At what pressure does the lattice parameter a of Ti5Te4 (I4/m) reach 10.1701 Å, to within 0.0200 Å? We answer this with calculations using PET-OMat-S in UPET. Only the settings 0, 2, 4 and 8 GPa are open to calculation, and no values in between can be tried.

The search opens with a run at 0 GPa, which gives 10.2639 Å.

So far the value is too high. Physics gives a clear hint here: pressure usually shortens the lattice parameters. Following that hint, we move to 4 GPa and obtain 10.0862 Å.

A straight line through the last two runs reaches the target at about 2.1 GPa. The nearest setting available is 2 GPa, which gives 10.1684 Å.

This is within the tolerance, and the search ends here after three runs.